The question is which biaxial strain in the (001) plane gives MgO2 (Pa-3) a minimum optical phonon frequency of 156 cm⁻¹, within 1 cm⁻¹. It is answered by calculations with SevenNet-0, carried out in SevenNet. Calculations are available only at the following settings: -4.5, -3, -1.5 and 0 %.

The first run, at -4.5 %, gives 144 cm⁻¹. The search proceeds to -3 % and obtains 156 cm⁻¹. This follows from the first run, made at the edge of the range, having returned too low a value, which left only one side to explore. This value is acceptable, being within the tolerance, and the search concludes with two runs in all.